The target is a mean nearest-neighbour distance of 2.083 Å for MgZn3O4 (Amm2), within 0.006 Å, and the setting to be found is the share of Zn replaced by Cd. All runs use PBEsol in Quantum ESPRESSO 7.5. Runs are possible at 0, 33.3, 66.7 and 100 % and at no other setting.

The first run, at 33.3 %, gives 1.991 Å.

The value is too low, and a single run does not indicate the direction. A second run at 100 % therefore follows, and it gives 2.083 Å. That result is close enough to 2.083 Å, and the search stops.